A crystal with the wanted substitution energy among point defects in crystals that contain silicon

Goal: among 12 point defects in crystals that contain silicon, find one with a substitution energy of 0.417 eV (tolerance 0.050 eV). Each candidate is calculated separately in UPET 0.3.1 at the PET-OMAD-S level. Earlier calculations give the change in volume per atom of each candidate:

| candidate | crystal structure | defect | change in volume (%) |
|---|---|---|---|
| Si3GeSnC3 | P3m1 | In-doped, cell of 32 atoms | 2.539 |
| Si3Ge6Sn | R3m | Bi-doped, cell of 30 atoms | 2.707 |
| PtSi | Pnma | As-doped, cell of 32 atoms | 1.017 |
| Si7C | C2/m | N-doped, cell of 32 atoms | -0.564 |
| Si9Ge | R3m | As-doped, cell of 30 atoms | 0.408 |
| Si4GeC5 | I-4 | In-doped, cell of 40 atoms | 1.712 |
| SiGeSn2 | P3m1 | Al-doped, cell of 32 atoms | 0.110 |
| HfTiSi4 | F222 | Mo-doped, cell of 36 atoms | -1.644 |
| WMoSi4C6 | P3m1 | Al-doped, cell of 48 atoms | 0.787 |
| BaAlSiH | P3m1 | Sn-doped, +0.5% biaxial strain in the (0001) plane, cell of 36 atoms | 0.579 |
| W5Si6Ge4 | Cm | As-doped, cell of 30 atoms | 0.096 |
| SrAg2Si2 | I4/mmm | Ge-doped, cell of 25 atoms | 0.636 |

For point defects in crystals that contain silicon, earlier results link a larger change in volume per atom with a higher substitution energy in most cases. Candidates are picked with this in mind.

Beginning with Bi-doped Si3Ge6Sn gives 1.110 eV.

Since the value is too high, a crystal with a smaller change in volume per atom is chosen next. This is In-doped Si4GeC5, with 1.712 %, and it gives 2.268 eV.

Contrary to the guide, In-doped Si4GeC5 gives a result further from the target. The search goes on with the change in volume per atom as a rough pointer only. To bring the value down, N-doped Si7C is chosen (change in volume per atom -0.564 %, smaller). Result: -1.067 eV.

A straight line through the last two results puts the target at a change in volume per atom of about 0.449 %. Nearest among those left is As-doped Si9Ge (0.408 %), which gives 0.458 eV.

Match found. The search ends with this crystal.